The question is which of 12 crystals of space group P-3m1 reaches a longitudinal speed of sound of 8.0 km/s, within 0.2 km/s. I compute the candidates one by one with SevenNet-0 in SevenNet. For all candidates, the mean atomic mass is known in advance:

| candidate | mean atomic mass (u) |
|---|---|
| Zr2MoN3 | 53.4 |
| LaScAl2O6 | 33.4 |
| HfTi2N3 | 52.7 |
| MnFe3Co2 | 56.7 |
| Hf2MoN3 | 82.5 |
| NiRu2 | 86.9 |
| Ti2MoN3 | 39.0 |
| TiTl2F6 | 63.4 |
| Ti6C5N | 30.1 |
| YScGa2O6 | 36.9 |
| In2Co3 | 81.3 |
| ZrWN2 | 75.8 |

I chose candidates with this in mind: among crystals of space group P-3m1, earlier results show that the longitudinal speed of sound is mostly lower where the mean atomic mass is higher. For TiTl2F6, the first candidate, I get 2.4 km/s. That is too low, so I take a crystal with a lower mean atomic mass next: Ti6C5N, with 30.1 u. It gives 9.8 km/s. A straight line through the last two results puts the target at a mean atomic mass of about 38.2 u. Of the remaining candidates, Ti2MoN3 comes nearest (39.0 u), and it gives 7.9 km/s. With this result, the search is complete. This is the crystal I was after.